Target: a volume per atom of 11.805 Å³, within 0.600 Å³. Candidates: 15 crystals of space group P-3m1. Method: AM05 in SIESTA, one candidate per run.

The candidates and their known mean atomic masses:

```
candidate	mean atomic mass (u)
Li2InRhO4	37.0
SrZn2P2	56.1
LiCu3Si2	42.3
La2O3	65.2
LiYCu2P2	47.5
CaAl2Si2	30.0
As2O3	39.6
GeSn2Se3	91.2
BaMg2Bi2	120.8
Al3Ag	47.2
Pd2Pt	136.0
SrZn2N2	49.3
SiSn	73.4
Li2ScRhO4	28.2
NiRu2	86.9
```

The search is guided by earlier results for crystals of space group P-3m1, in which a higher mean atomic mass mostly came with a larger volume per atom.

The first candidate is GeSn2Se3. Its volume per atom comes out as 25.349 Å³.

The result exceeds the target. Next comes CaAl2Si2, whose mean atomic mass is lower at 30.0 u. Result: 20.590 Å³.

Since the value is above the target, the search moves to a lower mean atomic mass. Li2ScRhO4, at 28.2 u, yields 12.132 Å³.

The search ends with this crystal.